I looked for the biaxial strain in the (001) plane at which the band gap of AlInP2 (P-4m2) hits 1.868 eV (tolerance 0.006 eV), using rSCAN in GPAW. Geometries come from an earlier relaxation with PBEsol. Runs are only available at -1.5, -1, -0.5 and 0 %.

I started at 0 % and got 1.907 eV. The value from the first run, at the edge of the available settings, is too high. That leaves one direction only, and -0.5 % gives 1.867 eV. This is within the tolerance, and the search is done.